### Finding the strain along [100] under uniaxial stress at which SiGeO4 (Cmmm) reaches a target band gap

We look for the strain along [100] under uniaxial stress at which SiGeO4 (Cmmm) has a band gap of 5.44 eV. A difference of 0.01 eV is allowed. The runs use G0W0@PBE in VASP 6.6.1. The structures used here come from an earlier relaxation with PBEsol. The available settings are -1.5, -0.75, 0, +0.75 and +1.5 %. Runs at any other setting are not possible.

We begin with 0 % and obtain 5.54 eV. This lies above the target. A second run at −0.75 % shows the direction. It gives 5.60 eV. A linear estimate puts the target at about +1.25 %. We choose the nearest setting, +1.5 %. The run gives 5.43 eV. The value matches 5.44 eV within the tolerance, and no further run is needed.

The following table collects the runs described above. The first run made is at the top.

| strain (%) | band gap (eV) |
|---|---|
| 0 | 5.54 |
| −0.75 | 5.60 |
| 1.5 | 5.43 |